**Matching a target formation energy within a set of crystals of space group P4mm**

We search 13 crystals of space group P4mm for one with a formation energy of −0.8499 eV/atom within 0.1000 eV/atom, calculating formation energy with SCAN in VASP for one candidate at a time. From earlier calculations, the candidates have the following mean nearest-neighbour distances:

| candidate | mean nearest-neighbour distance (Å) |
|---|---|
| Hf2CdAg | 2.9441 |
| BaTaNO2 | 2.1149 |
| TiAlCoCu | 2.4860 |
| HfGeO3 | 2.0364 |
| TiAlCoAg | 2.5405 |
| TaWSi2Ge2 | 2.6453 |
| Sr2ZrTiO6 | 2.1225 |
| HfSnO3 | 2.0789 |
| CaTiPb2O6 | 2.0749 |
| CaZrPb2O6 | 2.1495 |
| BaTiS3 | 2.5440 |
| NbWSi2Ge2 | 2.6515 |
| KNbO3 | 2.1134 |

Among crystals of space group P4mm, previous calculations indicate that those with a larger mean nearest-neighbour distance mostly have a higher formation energy, which is used to select the next candidate.

1. Initial candidate: TaWSi2Ge2, with −0.1725 eV/atom.
2. This is above the target, so the next candidate has a smaller mean nearest-neighbour distance: TiAlCoCu, with a mean nearest-neighbour distance of 2.4860 Å. It gives −0.4163 eV/atom.
3. The last two points, taken as linear, give a mean nearest-neighbour distance of about 2.2027 Å for the target. The nearest remaining candidate, CaZrPb2O6 with 2.1495 Å, gives −2.2816 eV/atom.

Over three runs, the search yields no match. A mean nearest-neighbour distance between 2.1495 Å and 2.4860 Å is indicated for the sought crystal by the data obtained and by the search rule. Among the untried candidates, none lies within these bounds. TiAlCoCu gives the closest result, −0.4163 eV/atom.